## Screening crystals that contain germanium by minimum direct gap

Which of these 10 crystals that contain germanium has a minimum direct gap of 0.80 eV, to within 0.10 eV? We find out by calculating candidates one after another with vdW-DF2 in SIESTA. All structures used here come from an earlier relaxation with PBE.

Each candidate's mean atomic mass is known beforehand and is listed here.

```
candidate        mean atomic mass (u)
SiGe (Pmma)                     50.36
Hf5GeN8 (Pm)                    76.94
GeSnS2 (Cm)                     63.86
SiGe2 (I-4m2)                   57.78
TiGeO4 (Cmmm)                   30.75
SiGeO4 (C222_1)                 27.45
GeO2 (P3_121)                   34.88
Si5GeN8 (Pm)                    23.22
SiGeC14 (Imm2)                  16.80
GeSnO4 (Cmmm)                   42.56
```

Within crystals that contain germanium, the minimum direct gap is mostly smaller when the mean atomic mass is higher, based on earlier results. We lean on that here.

For the first candidate, Si5GeN8, the minimum direct gap is 4.16 eV.

Too high. Next is GeSnS2, whose mean atomic mass is higher at 63.86 u, and it gives 0.40 eV.

Linear estimate from the last two results: a mean atomic mass of about 59.54 u. Among the candidates left, SiGe2 is closest (57.78 u) and gives 0.43 eV.

Since the value is too low, we try SiGe, which has a lower mean atomic mass of 50.36 u. Result: 0.77 eV.

That matches the target of 0.80 eV, and the search ends with this crystal.